For BeTe (NiAs type), we look for the pressure at which the lattice parameter a equals 3.6419 Å within 0.0200 Å. Each run uses r2SCAN in GPAW. We can run the calculation only at 0, 5, 10 and 20 GPa.

The first run, at 10 GPa, gives 3.6983 Å. So far the value is too high. Given that pressure usually shortens the lattice parameters, the search turns to 20 GPa, where the calculation yields 3.5956 Å. No available setting meets the target of 3.6419 Å. It lies between the results for the neighbouring settings 10 GPa and 20 GPa, but both miss the tolerance. The search reports 20 GPa as the closest, with 3.5956 Å, and a linear interpolation places the target at about 15.5 GPa.